The question here is at which biaxial strain in the (100) plane the in-plane stress of Sr2SnO4 (I4/mmm) comes to -3.1 GPa, to within 0.6 GPa. Calculations with PBEsol in GPAW 26.7.0 are used to find it. We are restricted here to a fixed set of settings, namely -2, -1, +1 and +2 %.

The first run, at +1 %, gives 2.7 GPa.

We know that more stretching needs more tensile stress. With the current value too high, this points to -1 % as the next setting, and the run there gives -3.0 GPa. Since this falls within the tolerance, the search ends after two runs.